There are 13 crystals that contain ruthenium to choose from, and the goal is a density of 10.254 g/cm³ within 0.400 g/cm³. Candidates are calculated in turn with PBEsol in VASP 6.6.1. For each candidate the mean atomic mass is already available, as listed here.

```
candidate	structure	mean atomic mass (u)
NiRu2Mo	P-6m2	89
AlRu5	P-62m	89
Co2Ni2RuSi10	R-3m	41
CoNi2Ru	F-43m	69
TaCo2Ru2W	Imm2	114
Ta2PtRu	I4/mmm	165
Al5Cu2IrRu	Pmm2	62
Ti3AlRu2	P4/mmm	62
ZnCoRuGe	F-43m	75
Ba2YbRuO6	Fm-3m	64
ZnRuP2	R3m	57
CaRuO3	Cmcm	38
Fe3NiPtRu	P4mm	87
```

In earlier results for crystals that contain ruthenium, the mean atomic mass and the density mostly rise together. A higher mean atomic mass therefore points to a higher density, and that guides the choice. First up is AlRu5. Its density comes out at 10.959 g/cm³. To bring the value down, the next candidate has a lower mean atomic mass: Fe3NiPtRu (87 u). The result is 11.755 g/cm³. The value for Fe3NiPtRu went away from the target despite its mean atomic mass, so that property alone does not settle it. The search goes on from here. To bring the value down, the next candidate has a lower mean atomic mass: ZnCoRuGe (75 u). The result is 10.021 g/cm³. With this result inside the tolerance, the search is complete after three runs.